Choice of the biaxial strain in the (0001) plane for a prescribed density of Ga3AlAs4 (P3m1)

Calculations with SevenNet-0 (SevenNet) are used to find the biaxial strain in the (0001) plane that brings the density of Ga3AlAs4 (P3m1) to 4.619 g/cm³, within 0.005 g/cm³. Calculations are available only at the following settings: 0, +0.5, +1 and +1.5 %.

The search starts at +0.5 %, giving 4.651 g/cm³. The current value is too high. Since stretching a crystal usually lowers its density, the next run uses +1.5 % and gives 4.588 g/cm³. A straight line through the last two runs reaches the target at about +1.01 %. The nearest available setting, +1 %, gives 4.620 g/cm³. With this result inside the tolerance, the search concludes after three runs.